### Searching crystals of space group I-4m2 that contain oxygen for a given band gap

Here the aim is to find, among 9 crystals of space group I-4m2 that contain oxygen, one with a band gap of 3.234 eV, within 0.200 eV. The calculations use LDA in the unnamed code and cover one candidate at a time. Earlier calculations give the mean nearest-neighbour distance for every candidate. They are listed below.

| candidate | mean nearest-neighbour distance (Å) |
|---|---|
| Mn2SeO | 2.10 |
| VO | 1.92 |
| ScNbSiGeO8 | 1.74 |
| ZrHfSi2O8 | 1.70 |
| ThHfSi2O8 | 1.73 |
| YNbSiGeO8 | 1.75 |
| Sc2SeO2 | 2.12 |
| LaNbSiGeO8 | 1.77 |
| LaNbSi2O8 | 1.73 |

Earlier work on crystals of space group I-4m2 that contain oxygen gives a rule. A larger mean nearest-neighbour distance mostly means a smaller band gap. The search follows this rule. The first candidate is LaNbSiGeO8. Its band gap comes out as 2.563 eV. The value is too low. So the search moves to a smaller mean nearest-neighbour distance. The next candidate is ZrHfSi2O8 (1.70 Å), which gives 4.852 eV. A straight line through the last two results puts the target at a mean nearest-neighbour distance of about 1.75 Å. Of the candidates left, YNbSiGeO8 comes nearest, at 1.75 Å. It gives 3.016 eV. On a straight line through the last two points, the target lies at a mean nearest-neighbour distance of about 1.74 Å. ScNbSiGeO8, with 1.74 Å, is nearest among those left. Its result is 3.229 eV. This crystal is the one sought. The search took four runs.